We searched 8 crystals that contain carbon for one with a band gap of 1.58 eV, within 0.10 eV, calculating the band gap of each candidate in turn with HSE06@PBE in GPAW 26.7.0. Structural relaxation had been carried out earlier with r2SCAN+D3(BJ), and the relaxed structures were used as given. The table below gives the mean atomic mass of every candidate, which was known beforehand.

```
candidate  structure  mean atomic mass (u)
SiC         P6_3/mmc                 20.05
Si3GeC2O4         C2                 24.49
LiH3Se3C      Pna2_1                 32.36
TeH3CCl3      P2_1/c                 31.12
LiH3CS3       Pna2_1                 14.77
LiH3CO3       Pna2_1                  8.75
GeC         P6_3/mmc                 42.32
H6C6Br3N      P2_1/m                 20.74
```

Earlier results for crystals that contain carbon showed that those with a higher mean atomic mass mostly had a smaller band gap, and this guided the choice of candidates.

First, H6C6Br3N was calculated, giving a band gap of 4.46 eV. Since the value was too high, the next candidate had a higher mean atomic mass. This was GeC, with a mean atomic mass of 42.32 u, and it gave 1.58 eV. That result matched 1.58 eV within the tolerance, so the search stopped after two runs.